Finding the biaxial strain in the (100) plane that gives GeSe (Pnma) a target in-plane stress

We ask at which biaxial strain in the (100) plane the in-plane stress of GeSe (Pnma) reaches 1.4 GPa, within 0.2 GPa, and answer with rVV10 calculations in VASP. Runs are available at -2, -1, +1 and +2 % and at no other setting.

Our first run uses -2 % and returns -2.0 GPa. The value so far is too low. Since more stretching needs more tensile stress, the search moves to +1 %, which gives 0.8 GPa. A straight line through the last two runs reaches the target at about +1.6 %. The nearest available setting, +2 %, gives 1.5 GPa. The value is close enough to the target, so the search concludes after three runs.